## Screening films with (100) faces for a given ionisation energy

The search covers 13 films with (100) faces, with the goal of an ionisation energy of 3.6 eV to within 0.1 eV. Candidates are calculated one by one with PBEsol as implemented in VASP.

Values of the band gap for the candidates are known from earlier calculations and are collected below.

\begin{tabular}{lrrr}
\hline
candidate & crystal structure & film & band gap (eV) \\
\hline
KAgTe(100) & P4/nmm & 11.8 Å & 0.807 \\
LiZnPS4(100) & I-4 & 11.4 Å & 2.568 \\
Zn3Hg2Te5(100) & I-4m2 & 4.4 Å & 1.484 \\
Cd4HgTe4Se(100) & Imm2 & 9.1 Å & 1.216 \\
Zn3SeS2(100) & Imm2 & 5.8 Å & 2.165 \\
BaSrTiSnO6(100) & I-4 & 11.3 Å & 2.501 \\
Zn3Se2S(100) & Cmc2\_1 & 17.6 Å & 1.891 \\
SiGe(100) & I-4m2 & 7.8 Å, H-capped & 1.030 \\
RbAuO2(100) & Cmcm & 9.4 Å & 1.075 \\
SiGe4(100) & C2/m & 5.7 Å, H-capped & 1.522 \\
Ag2Se(100) & Cmcm & 6.9 Å & 1.125 \\
CsAuO(100) & Cmcm & 8.7 Å & 1.109 \\
TiGeO4(100) & I-4m2 & 7.4 Å & 3.069 \\
\hline
\end{tabular}

The choice is guided by earlier results for films with (100) faces, in which a larger band gap was mostly accompanied by a higher ionisation energy.

Starting with SiGe4(100), the search obtains an ionisation energy of 4.9 eV. Because the last result is too high, the search moves to a crystal with a smaller band gap, namely KAgTe(100) (0.807 eV). The result is 3.6 eV. That result is within the tolerance, so this is the crystal that was sought.